Among 9 crystals of space group Pmn2_1, one with a maximum zone-centre phonon frequency without LO shift of 626 cm⁻¹ is sought, within 20 cm⁻¹. The maximum zone-centre phonon frequency without LO shift comes from MACE-MPA-0+D3(BJ) runs in MACE, one candidate after the other. The table lists the bulk modulus of each candidate, taken from earlier calculations.

| candidate | bulk modulus (GPa) |
|---|---|
| In2SeS | 41 |
| InBN2 | 204 |
| ZrGeO4 | 201 |
| GaAlSb2 | 58 |
| HfGeO4 | 205 |
| GaInSe2 | 32 |
| VAsO5 | 54 |
| LiGaS2 | 52 |
| WMoTeS3 | 53 |

Earlier results for crystals of space group Pmn2_1 show that those with a higher bulk modulus mostly have a higher maximum zone-centre phonon frequency without LO shift. This guides the choice of candidate. First: HfGeO4. Result: 777 cm⁻¹. Above the target. ZrGeO4 has a lower bulk modulus, 201 GPa, and gives 751 cm⁻¹. The result exceeds the target, so a crystal with a lower bulk modulus follows. GaAlSb2, with 58 GPa, gives 302 cm⁻¹. After three runs, no match has been found. The results and the guiding rule place the bulk modulus of the wanted crystal between 58 GPa and 201 GPa, but no untried candidate lies in that interval. The nearest value came from ZrGeO4: 751 cm⁻¹.